The aim of this search is the share of Cd replaced by Zn that brings the lattice parameter c of Cd5SeS4 (Imm2) to 5.87 Å within 0.02 Å. All runs use Stillinger-Weber in LAMMPS 22 Jul 2025. My runs are restricted to 0, 20, 60, 80 and 100 %.

I started at 60 %, which gives 5.60 Å. The result lies below the target. To find out which way to go, I added a run at 20 %, with a result of 5.79 Å. From a straight line through the two most recent points, the target should be near 3 %. Running at 0 %, the closest available setting, gives 5.88 Å. That is close enough to the target of 5.87 Å, and the search ends here.